**Determination of the biaxial strain in the (100) plane required for a target in-plane stress in Ti2SiGe (C2/m)**

The aim was to identify the biaxial strain in the (100) plane at which Ti2SiGe (C2/m) has an in-plane stress of 1.16 GPa, within 0.10 GPa. To this end, PET-OMat-S calculations were carried out with UPET 0.3.1. The search is limited to the values -1, -0.5, +0.5 and +1 %, at which calculations can be performed.

A first run at -0.5 % gave -0.63 GPa.

The value obtained so far was too low. Since more stretching needs more tensile stress, the search moved to +1 %, which gave 1.20 GPa.

With this value, the target is reproduced within the tolerance, and the search was terminated.

Exactly 1.16 GPa would be reached at approximately +0.967 %, as estimated by interpolation between the runs.